Calculations with PBEsol in Quantum ESPRESSO 7.5 were used to find at which pressure the minimum direct gap of BP (zinc blende) came to 3.42 eV, within 0.01 eV. Only 0, 5, 10 and 20 GPa were available as settings for the runs.

At 0 GPa, the first result was 3.38 eV. Because the first run had already used an extreme setting and its value was too low, the search could only move in one direction. The next run used 5 GPa, which gave 3.42 eV. That value was close enough to 3.42 eV, and the search stopped there, having taken two runs.